## Search among crystals of space group I4/mmm that contain oxygen for a given minimum direct gap

Among 10 crystals of space group I4/mmm that contain oxygen, which one reaches a minimum direct gap of 2.88 eV within 0.06 eV? LDA calculations in FLEUR MaX-R8.1 test one candidate at a time. Relaxation of the crystal structures was done first, with r2SCAN.

Known values of the mean atomic mass for all candidates:

```
candidate   mean atomic mass (u)
Ca2SiO4                    24.61
InO                        65.41
Ta2PbBi2O9                 80.79
Ba2GeO4                    58.76
BaTa2Bi2O9                 75.80
Ba3In2O6                   67.06
BaO2                       56.44
CaO2                       24.03
SrO2                       39.87
Bi2SeO2                   105.79
```

Earlier results for crystals of space group I4/mmm that contain oxygen show that those with a higher mean atomic mass mostly have a smaller minimum direct gap. This guides the choice among the candidates.

The calculation for Bi2SeO2 comes first and yields 1.31 eV. The result is too low. A crystal with a lower mean atomic mass follows, BaTa2Bi2O9 at 75.80 u, and gives 2.38 eV. Drawing a straight line through the last two results gives a mean atomic mass of about 61.79 u. Ba2GeO4, with 58.76 u, lies nearest and yields 2.88 eV. This crystal meets the target of 2.88 eV within the tolerance and is the one that was looked for.